This entry seeks the strain along [0001] under uniaxial stress at which Rb3BrCl2 (P-6m2) has a minimum direct gap of 4.271 eV. A deviation of 0.010 eV is accepted. The runs use PBE in VASP. The permitted settings are -2.4, -1.2, 0, +1.2 and +2.4 %. Runs at other settings are not possible.

Starting at 0 % gives a value of 4.227 eV.
The result is too low. A second point is needed to find the direction. At +1.2 % the value is 4.175 eV.
A straight line through the two latest points reaches the target at roughly −1.0 %. The setting −1.2 % comes closest. The run there gives 4.277 eV.
This lies within the tolerance, and the search ends.